RuGe (P2_13): the share of Ru replaced by Mo is sought at which the lattice parameter a equals 4.856 Å within 0.006 Å. Runs use PET-OMAD-S in UPET. Runs are available only at 0, 25, 50, 75 and 100 %.

First run, at 50 %: 4.884 Å. Too high. With one run the direction is unknown, so a second run is made at 100 %: 4.943 Å. By a linear estimate the target lies at about 26 %. The next run is at the nearest available setting, 25 %: 4.857 Å. The result lies within tolerance. Total: three runs.